**Which pressure gives In3Ni2Cu3Pd4 (P3m1) the density we want**

I ran PBEsol in VASP to find the pressure at which In3Ni2Cu3Pd4 (P3m1) reaches a density of 10.878 g/cm³. The tolerance was 0.030 g/cm³. I can only run it at 0, 3, 6 and 9 GPa.

Starting at 0 GPa, I got 10.355 g/cm³.

Right now the value is too low. Since pressure raises the density, I moved to 6 GPa. The value there is 10.721 g/cm³.

Drawing a straight line through the last two points puts the target near 8.6 GPa. The nearest setting I can use is 9 GPa. It gives 10.886 g/cm³.

That is close enough to the target of 10.878 g/cm³, and I stopped there.